Target: a transverse strain of -0.27 % for Si2GeN4 (P2_1/m), within 0.06 %, set by strain along [100] under uniaxial stress. Runs use LDA in VASP. Runs can be performed at -2, -1, +1 and +2 % and at no other setting.

The first run, at -2 %, gives 0.57 %. With the value too high and given that a crystal that is stretched in one direction usually shrinks across it, the next run uses +1 %. It gives -0.28 %. The target -0.27 % is met within the tolerance, which ends the search after two runs. Interpolation between the runs puts exactly -0.27 % at about +0.96 %.